## The density of Si4GeC3 (Pmm2) as a function of biaxial strain in the (001) plane: locating the target

The question for Si4GeC3 (Pmm2) is at which biaxial strain in the (001) plane its density reaches 3.67 g/cm³, within 0.01 g/cm³. We are answering it with r2SCAN calculations in VASP. The available settings are -0.75, 0, +0.75 and +1.5 %, and nothing in between can be run.

The first run, at 0 %, gives 3.71 g/cm³.

So far the result is too high. Since stretching a crystal usually lowers its density, we moved to +0.75 % next, and that gave 3.67 g/cm³. We are now within the tolerance of the target, so no further runs are needed. In total the search took two runs.